Search over pressure for CoPd (R-3m). Target density: 10.61 g/cm³ within 0.01 g/cm³. Each run is an MEAM calculation in LAMMPS. Calculations can be done for 0, 1.5, 3, 4.5 and 6 GPa and for no other settings.

First setting 3 GPa. The value comes out as 10.55 g/cm³.

Current value: too low. Since pressure raises the density, the search moves toward 6 GPa. The run at 6 GPa gives 10.66 g/cm³.

A straight line through the last two runs reaches the target at about 4.6 GPa. The nearest available setting is 4.5 GPa. It gives 10.60 g/cm³.

The value is within the tolerance. The target was 10.61 g/cm³. Runs made: three runs.